For Hf (hcp), we search for the pressure that gives a c-axis Drude plasma energy of 4.475 eV within 0.007 eV. The calculations use r2SCAN in the unnamed plane-wave code. Only the settings 0, 1, 2 and 4 GPa are open to calculation.

At 0 GPa, the first run yields 4.423 eV. A first result below the target at the outermost setting leaves only one direction open. The search therefore turns to 1 GPa and finds 4.454 eV.

From a linear estimate through the last two runs, the target lies at about 1.7 GPa. The closest setting we can use is 2 GPa, which gives 4.487 eV. No available setting meets the target. The neighbours 1 GPa and 2 GPa bracket 4.475 eV, yet both miss it by more than the tolerance. 2 GPa comes closest, at 4.487 eV, and linear interpolation places the target near 1.6 GPa.